## Searching among crystals of three elements for a given formation energy

One of 10 crystals of three elements is wanted whose formation energy is −0.5426 eV/atom within 0.1000 eV/atom. The formation energy comes from PBE runs in Quantum ESPRESSO, one crystal per run. The mean nearest-neighbour distance of each candidate is known from earlier calculations:

```
candidate	structure	mean nearest-neighbour distance (Å)
HfNbO4	I4_1/amd	2.1782
TaCo2W2	I4/mmm	2.5864
In7Cu4Sn	P-43m	2.7582
AlIn2As3	P-3m1	2.7608
TaVP2	Imm2	2.4419
MnFeCo2	P2/m	2.4537
BaTiO3	R3m	2.0545
Co2NiRu	P4/mmm	2.5515
In2CuSn	P4/mmm	2.9542
Mg2TeS	P-4m2	2.5826
```

Earlier results for crystals of three elements show that those with a larger mean nearest-neighbour distance mostly have a higher formation energy. This guides the choice of candidates.

Starting with Co2NiRu, the formation energy comes out at 0.1519 eV/atom. Since that is too high, MnFeCo2, with a smaller mean nearest-neighbour distance of 2.4537 Å, is next. Result: 0.0564 eV/atom. The result is above the target. We move to a smaller mean nearest-neighbour distance and take TaVP2 (2.4419 Å), which gives −0.8777 eV/atom. The search stops here. To reach the target of −0.5426 eV/atom, the crystal should have a mean nearest-neighbour distance between 2.4419 Å and 2.4537 Å. No untried candidate lies in this window. The nearest value came from TaVP2: −0.8777 eV/atom.